**The surface energy of FeSi (CsCl type) as a function of the thickness of a film with (110) faces**

At which thickness of a film with (110) faces does the surface energy of FeSi (CsCl type) reach 2.04 J/m², within 0.01 J/m²? We answer this with a series of r2SCAN calculations in the unnamed code. Runs were possible at 5.8, 9.7, 13.5 and 17.4 Å and at no other settings, which limits the question to these points.

At 9.7 Å, the initial run gives 1.92 J/m². This is too low, and a single run does not show which way to go, so a second run is made at 13.5 Å. It gives 1.88 J/m². The previous step moved away from the target, so we turn to 5.8 Å, on the opposite side, which yields 2.04 J/m². This meets the target of 2.04 J/m² within the tolerance, and the search stops.